Finding the share of Ag replaced by Na that gives AgF (rock salt) the desired mean nearest-neighbour distance

This section follows a search for the share of Ag replaced by Na that brings the mean nearest-neighbour distance of AgF (rock salt) to 2.430 Å, with a tolerance of 0.006 Å, based on PBEsol runs in VASP 6.6.1. Runs are available at 0, 25, 50, 75 and 100 % and at no other settings, which means the setting in question can only be one of these.

At 75 %, the first value obtained is 2.370 Å.

Since the value is too low and one run cannot indicate the direction, a second calculation is carried out at 25 %, with a result of 2.426 Å. Since the value is within the tolerance, the search ends at this run, having used two runs in total.